Target: a density of 9.022 g/cm³ for W2MoSi6 (C222), within 0.020 g/cm³. Setting: biaxial strain in the (010) plane. Method: LDA in VASP. Calculations are available only at -3.6, -2.4, -1.2 and 0 %.

The search begins at -2.4 %, with a result of 9.170 g/cm³. Because stretching a crystal usually lowers its density, a result that is too high points to 0 %. That setting gives 8.862 g/cm³. A straight line through the last two points meets the target near -1.2 %. We take -1.2 %, the nearest setting, which gives 9.018 g/cm³. This is within the tolerance of the target, so the search stops.